We want the band gap of Ba2NbBiO6 (Pmm2) to come to 2.70 eV, within 0.01 eV, and ask which strain along [001] under uniaxial stress achieves this. The answer comes from HSE06@PBE calculations in GPAW. We did not relax the structures with the same method: that step had already been done with PBEsol. The choice is restricted to -2, -1, 0, +1 and +2 %, since these are the only settings at which a run can be made.

The first run, at 0 %, gives 2.75 eV.

We are above the target, and one run cannot show the way. A second run, at +2 %, gives 2.79 eV.

By a straight-line estimate from the two latest runs, we need about -2.5 %. The closest setting is -2 %, which gives 2.70 eV.

This meets the tolerance, and no further runs are needed.